Search over strain along [100] under uniaxial stress for a specified density of Cu3AuGe4 (P2/m)

At what strain along [100] under uniaxial stress does Cu3AuGe4 (P2/m) have a density of 8.234 g/cm³, within 0.008 g/cm³? This is determined by calculation, using PET-OMat-S in UPET. For this study, calculations are possible at -3, -1.5, 0, +1.5 and +3 % and at no other setting.

We began at 0 %, which gives 8.270 g/cm³. It is known that stretching a crystal usually lowers its density. As the present value is too high, the next run uses +3 %, which returns 8.196 g/cm³. Drawing a straight line through the two most recent results puts the target near +1.5 %. At +1.5 %, the closest available setting, the result is 8.232 g/cm³. The value falls within tolerance, which concludes the search after three runs.